The task is to find the biaxial strain in the (0001) plane giving GaIn3Cd2O8 (R-3m) a volume per atom of 13.67 Å³, to within 0.03 Å³. Runs are done with MACE-MPA-0 in MACE 0.3.16. The available settings are limited to -1.6, -0.8, 0, +0.8 and +1.6 %.

The first run, at 0 %, gives 13.79 Å³. So far the result is too high, and stretching a crystal usually gives it more volume. The search therefore moves to −1.6 %, giving 13.53 Å³. By a straight line through the last two points, the target lies near −0.74 %. At −0.8 %, the closest available, the result is 13.66 Å³. That lies within tolerance of the target of 13.67 Å³. The search ends after three runs.

All runs described above, in the order made:

```
strain (%)  volume per atom (Å³)
0                          13.79
−1.6                       13.53
−0.8                       13.66
```